This section locates, by MACE-MPA-0 calculations in MACE 0.3.16, the pressure for which the lattice parameter a of FeNi3 (Cu3Au type) equals 3.510 Å within 0.002 Å. Calculations are available only at 0, 2.5, 5 and 7.5 GPa.

A first run at 0 GPa returns 3.547 Å. The value so far is too high. Since pressure usually shortens the lattice parameters, the next run used 5 GPa, which gave 3.521 Å. Drawing a straight line through the last two results gives about 7.1 GPa for the target. At 7.5 GPa, the nearest setting available, the result is 3.509 Å. This value falls within the tolerance, and no further runs are needed.

In order of execution, the runs are as follows.

| pressure (GPa) | a (Å) |
|---|---|
| 0 | 3.547 |
| 5 | 3.521 |
| 7.5 | 3.509 |